Target band gap: a search among crystals of space group Pm that contain nitrogen

Among 9 crystals of space group Pm that contain nitrogen, we look for one whose band gap lies within 0.080 eV of 0.949 eV. The calculations use VASP 6.6.1 at the rSCAN level, one candidate at a time. The geometries used here were obtained from an earlier relaxation with PBE.

Below, the candidates are listed together with their mean atomic mass, which is known beforehand.

```
candidate     mean atomic mass (u)
AlGaIn2As2N2                 63.03
Al2Ga6P7N                    43.95
SiGeSnN4                     39.35
HfSiGe3SnN8                  46.80
ZrSiGe3SnN8                  40.57
HfGe5N8                      46.69
Ge5SnN8                      42.42
In3AsPN                      77.39
SiGe3SnPbN8                  48.85
```

Earlier results for crystals of space group Pm that contain nitrogen show that those with a higher mean atomic mass mostly have a smaller band gap, and this guides the choice of the next candidate. The calculation for HfSiGe3SnN8, the first candidate, yields a band gap of 1.829 eV. As the value exceeds the target, a crystal with a higher mean atomic mass is chosen next. This is SiGe3SnPbN8, at 48.85 u, and the result is 0.920 eV. This crystal meets the target of 0.949 eV, which concludes the search after two runs.